# A search over films with (11-20) faces for a chosen value of electron affinity

Which of 13 films with (11-20) faces has an electron affinity of 3.78 eV, to within 0.10 eV? We calculate the electron affinity with LDA in Quantum ESPRESSO, one candidate at a time.

Below is the band gap of each candidate, taken from earlier calculations.

```
candidate,crystal structure,film,band gap (eV)
Ga4BiSbP2(11-20),–,"8 Å, Bi at the surface",0.8
Hg3TeS2(11-20),P3m1,6.4 Å,0.7
Cd2TeSe(11-20),P3m1,4.4 Å,2.1
InN(11-20),wurtzite,5.2 Å,0.3
MgZn2O3(11-20),P3m1,9.6 Å,1.7
GaAlP2(11-20),P3m1,7.6 Å,1.7
Hg2AsI(11-20),R3m,6.7 Å,1.4
Si2Ge2SnC(11-20),P3m1,3.8 Å,0.6
KScO2(11-20),R-3m,7.9 Å,2.7
LiZnSb(11-20),P6_3mc,8.7 Å,0.6
ZnSiN2(11-20),R3m,6.1 Å,1.5
CaHfO2F2(11-20),R3m,3.7 Å,4.6
CdHgAsI(11-20),R3m,6.7 Å,1.5
```

A useful guide comes from earlier results for films with (11-20) faces. Those with a larger band gap mostly have a smaller electron affinity, so we pick candidates with this in mind.

The search opens with Hg2AsI(11-20). Its electron affinity is 4.23 eV.

Too high, then, and so the next candidate should have a larger band gap. We take MgZn2O3(11-20) (1.7 eV) and find 4.25 eV.

The result for MgZn2O3(11-20) moved away from the target, against the rule of thumb, so the band gap is not all that counts. We continue the search. Since we are above the target, we choose a crystal with a larger band gap. Cd2TeSe(11-20), at 2.1 eV, gives 3.74 eV.

This crystal meets the requirement, which completes the search.